Which of 12 crystals of two elements has a volume per atom of 30.621 Å³, within 0.600 Å³? The volume per atom is calculated with SevenNet-l3i5+D3(BJ) in SevenNet 0.13.0 for one candidate at a time.

The candidates and their known mean atomic masses are as follows.

\begin{tabular}{lr}
\hline
candidate & mean atomic mass (u) \\
\hline
HgCl (I4/mmm) & 118.0 \\
NaF (rock salt) & 21.0 \\
YI3 (R-3) & 117.4 \\
SrS (rock salt) & 59.8 \\
SrCl2 (fluorite) & 52.8 \\
TiSe2 (Pca2\_1) & 68.6 \\
P2S5 (Fdd2) & 31.7 \\
HfO2 (Fd-3m) & 70.2 \\
SnO2 (R32) & 50.2 \\
SiO2 (I-4m2) & 20.0 \\
InTe (P-6m2) & 121.2 \\
GaS (R-3m) & 50.9 \\
\hline
\end{tabular}

Earlier results for crystals of two elements show that those with a higher mean atomic mass mostly have a larger volume per atom. This relation guides the choice among the candidates.

InTe is taken first, with a result of 34.933 Å³. The value exceeds the target, so the search moves to a lower mean atomic mass, taking YI3 (117.4 u). Its result is 40.551 Å³. The rule of thumb fails for YI3, whose result lies further from the target. Other things besides the mean atomic mass matter, and the search continues. To bring the value down, a crystal with a lower mean atomic mass is needed. TiSe2, with 68.6 u, gives 19.863 Å³. The result is too low. The next candidate therefore has a higher mean atomic mass: HfO2, at 70.2 u, which gives 30.340 Å³. It is thus the crystal that was looked for.